### A worked example: biaxial strain in the (0001) plane and the strain normal to the plane of LaLuSO2 (P3m1)

Our question: at what biaxial strain in the (0001) plane does the strain normal to the plane of LaLuSO2 (P3m1) reach 1.099 %, within 0.200 %? We answer it with PBE calculations in SIESTA. We can only run the calculation at a fixed set of settings. These are -1.5, -0.75, +0.75 and +1.5 %.

We start at +0.75 %. The result is -0.967 %.
Physics tells us that a crystal that is stretched in a plane usually gets thinner across it. The value is too low, so we step to -1.5 %. The result is 2.199 %.
Fit a straight line to the last two points. The target falls at roughly -0.72 %. So we run at -0.75 %, the nearest setting. We get 1.093 %.
The result lies within the tolerance. The search is over after three runs.

For reference, the next table repeats each run from the text above, in the sequence in which the runs were carried out.

| strain (%) | normal strain (%) |
|---|---|
| 0.75 | -0.967 |
| -1.5 | 2.199 |
| -0.75 | 1.093 |